Setting the lattice parameter c of ZrGeO4 (I-4m2) by adjusting the pressure

Aim: find the pressure at which ZrGeO4 (I-4m2) has a lattice parameter c of 10.278 Å, within 0.009 Å, using PBE in CP2K 2026.2. Settings are limited to 0, 2, 4, 6 and 8 GPa.

A first run at 0 GPa yields 10.426 Å. The value so far is too high. Since pressure usually shortens the lattice parameters, the next run uses 4 GPa, which gives 10.336 Å. From the last two runs, a straight line points to about 6.6 GPa. Running at the nearest setting, 6 GPa, gives 10.293 Å. The step helped but was too small, so 8 GPa is tried next and gives 10.250 Å. The results for 6 GPa and 8 GPa lie on either side of the target 10.278 Å, but neither is within tolerance. The closest is 6 GPa at 10.293 Å. A straight line between the two results reaches the target at about 6.7 GPa.

The table lists every run from this page in the order it was made.

| pressure (GPa) | c (Å) |
|---|---|
| 0 | 10.426 |
| 4 | 10.336 |
| 6 | 10.293 |
| 8 | 10.250 |